Which of 13 crystals of space group Pm has a density of 5.62 g/cm³, within 0.30 g/cm³? We calculate the density for one candidate at a time with PBEsol in the unnamed code. The mean atomic mass is already known for each candidate.

| candidate | mean atomic mass (u) |
|---|---|
| Si4Ge3Sn2Pb2C5 | 65.13 |
| Zr2Hf4TiIrSi8 | 85.07 |
| Al2GaInP4 | 45.30 |
| PdPtSiGe | 100.55 |
| Si3Ge2PbN8 | 39.20 |
| Ga2In2As3P | 78.10 |
| La2LuAlO6 | 57.58 |
| Ti3CoNi4Si4 | 45.80 |
| Fe7Ni3Pt4 | 96.24 |
| Si5GeP8 | 32.92 |
| V3Co3Si2GeSn | 57.71 |
| Ti4Ni3PdSi4 | 48.86 |
| Ge5SnSe6 | 79.64 |

In crystals of space group Pm, a higher mean atomic mass tends to come with a higher density. Earlier results show this, and it steers the next pick.

Ga2In2As3P is tried first. Its density is 5.28 g/cm³. Since the value is too low, the next candidate has a higher mean atomic mass. That is Ge5SnSe6, with 79.64 u. Its result is 5.79 g/cm³. So this crystal is the one. The search took two runs.